## Search among crystals of space group R-3m for a crystal with a given transverse speed of sound

We search 13 crystals of space group R-3m for a transverse speed of sound of 2.970 km/s, within 0.100 km/s, with one PET-OMAD-S calculation in UPET per candidate. Each candidate's mean atomic mass, already known, is listed in the table.

| candidate | mean atomic mass (u) |
|---|---|
| YSc3Sb4 | 89 |
| Mg4AlSb | 41 |
| SiGe3Sn2N8 | 43 |
| Hf5Al2C3 | 98 |
| Al2SbP | 52 |
| ScAlBi2 | 122 |
| HfTaC2 | 96 |
| Nb3W | 116 |
| ScAl2BiN4 | 45 |
| ZrHf2B6 | 57 |
| Hf3Ge3N8 | 62 |
| Mg4ZnSb | 47 |
| ZnGeN2 | 42 |

Among crystals of space group R-3m, a higher mean atomic mass has mostly gone with a lower transverse speed of sound in earlier results. The choice is guided by this. First, Mg4ZnSb is calculated, giving 2.699 km/s. Too low. The next candidate has a lower mean atomic mass: Mg4AlSb, at 41 u, gives 3.022 km/s. Mg4AlSb gives 3.022 km/s, which meets the target of 2.970 km/s after two runs.